**Determination of the strain along [010] under uniaxial stress at which AlGaIn2N4 (Pm) attains a target density**

It was to be determined at which strain along [010] under uniaxial stress the density of AlGaIn2N4 (Pm) comes to 6.009 g/cm³ within 0.004 g/cm³. Calculations were performed with VASP 6.6.1 at the PBEsol level. For this search, computations are limited to the settings -1, 0, +1 and +2 %.

Initially, 0 % was used, and 6.038 g/cm³ was obtained. So far the result is too high. It is known that stretching a crystal usually lowers its density. Accordingly, +1 % is chosen as the next setting, and 6.011 g/cm³ is obtained. The tolerance is met, and the search is concluded with two runs in total.